# Tuning the mean nearest-neighbour distance of Al2GaN3 (Cmc2_1) by biaxial strain in the (001) plane

This section asks which biaxial strain in the (001) plane gives Al2GaN3 (Cmc2_1) a mean nearest-neighbour distance of 1.8835 Å, within 0.0010 Å, and answers it with MACE-MPA-0 calculations in MACE. Calculations can be done at -2.4, -1.6, -0.8 and 0 % and at no other setting.

Starting at 0 %, the result is 1.9116 Å. It is known that stretching a crystal usually moves its atoms apart. With the current value too high, the search continues at -1.6 %, which yields 1.8924 Å.

A linear estimate from the last two runs puts the target at about -2.34 %. The nearest available setting, -2.4 %, gives 1.8830 Å. This is within the tolerance, and the search ends.

For reference, the runs are listed below in the sequence in which they were performed.

```
strain (%)  mean nearest-neighbour distance (Å)
0                                        1.9116
-1.6                                     1.8924
-2.4                                     1.8830
```